Goal: pick, from 13 crystals that contain caesium, a crystal with a formation energy of −2.2032 eV/atom within 0.0900 eV/atom. The formation energy comes from PET-MAD-S 1.6 runs in UPET 0.3.1, one candidate at a time. We have the mean atomic mass for all candidates in advance, as listed here.

| candidate | structure | mean atomic mass (u) |
|---|---|---|
| CsNaSe | P4/nmm | 78.29 |
| Cs2GeF6 | Fm-3m | 50.27 |
| CsHfTlF6 | P3m1 | 69.97 |
| Cs4LiAgBi2 | C2/m | 133.05 |
| Cs2NaLaCl6 | Fm-3m | 64.04 |
| CsRbPb2I6 | P4/mmm | 139.42 |
| CsKCl2 | Cmcm | 60.73 |
| CsZrCuN2 | P-4m2 | 63.14 |
| CsPbI3 | Pnma | 144.16 |
| Cs3KCl4 | Pm-3m | 72.45 |
| Cs2SnBr6 | Fm-3m | 95.99 |
| Cs4SnPCl3 | P-6m2 | 87.52 |
| Cs2HgTe2 | Pbam | 144.32 |

Among crystals that contain caesium, those with a higher mean atomic mass mostly have a higher formation energy, according to earlier results. We use this to choose the next candidate.

We start with Cs4LiAgBi2, which gives −0.4968 eV/atom.

The result exceeds the target. We move to a lower mean atomic mass and take CsHfTlF6 (69.97 u), which yields −3.4596 eV/atom.

The straight line through the two latest results hits the target near a mean atomic mass of 96.72 u. Cs2SnBr6, at 95.99 u, is the nearest remaining choice and returns −1.5765 eV/atom.

A linear estimate places the target at about 87.33 u in mean atomic mass, so we run Cs4SnPCl3, whose mean atomic mass of 87.52 u is nearest. The result is −1.3694 eV/atom.

The result for Cs4SnPCl3 moves away from the target, against the rule of thumb, so mean atomic mass is not the only factor. The search continues. To bring the value down, we pick a crystal with a lower mean atomic mass, Cs3KCl4 at 72.45 u. It gives −2.2264 eV/atom.

This crystal meets the target of −2.2032 eV/atom, so the search ends after five runs.